At which biaxial strain in the (100) plane does the mean nearest-neighbour distance of MgWO4 (P2/c) reach 1.8742 Å, within 0.0004 Å? We answer this with r2SCAN calculations in VASP. The choice of settings is limited to -0.8, 0, +0.8 and +1.6 %.

The search begins at +0.8 %, with a result of 1.8768 Å.

It is known that stretching a crystal usually moves its atoms apart. The value so far is too high, so the next run uses 0 %, with a result of 1.8740 Å.

The result lies within the tolerance, and the target of 1.8742 Å is met after two runs.